The target is a minimum direct gap of 3.79 eV for HfTi2O6 (C222), to within 0.01 eV. Runs with LDA in GPAW at different values of the pressure are used to locate it. The geometries were taken from an earlier relaxation with PBE. Only the settings 0, 1, 2 and 4 GPa were available for the runs.

The first run, at 0 GPa, gives 3.75 eV.

The starting setting was at one end of the range, and the value it produced is too low. This leaves only settings on one side to try. We therefore continue with 1 GPa, which yields 3.79 eV. The result is close enough to the target of 3.79 eV, and the search stops after two runs.